Targeting a given volume per atom within crystals that contain tin

Among 13 crystals that contain tin, a crystal with a volume per atom of 20.2 Å³, within 0.4 Å³, was sought. The volume per atom was calculated for one candidate at a time with LDA in CP2K 2026.2.

The following table lists the known mean atomic mass of each candidate.

| candidate | structure | mean atomic mass (u) |
|---|---|---|
| Sn2NClF4 | Pmmm | 45 |
| Si5GeSnC | Cm | 43 |
| Si8SnC | R3m | 36 |
| TiSn2S6 | C2/m | 53 |
| Mo3SnTe8 | Pmm2 | 119 |
| SnO | zinc blende | 67 |
| Si3GeSn2 | Cm | 66 |
| Ge2Sn | P3m1 | 88 |
| SnPb3Te3S | P4/mmm | 144 |
| SnC | R3m | 65 |
| CdSnP2 | R3m | 73 |
| Ge2SnC3 | P3m1 | 50 |
| MgSnO2 | I4mm | 44 |

The choice of candidates relied on earlier results for crystals that contain tin, in which the volume per atom is mostly larger where the mean atomic mass is higher.

The calculation for Ge2Sn, taken first, yields 25.5 Å³. The value lies above the target. TiSn2S6, whose mean atomic mass is lower at 53 u, was calculated next and gives 20.3 Å³. This crystal meets the criterion, and the search stops here.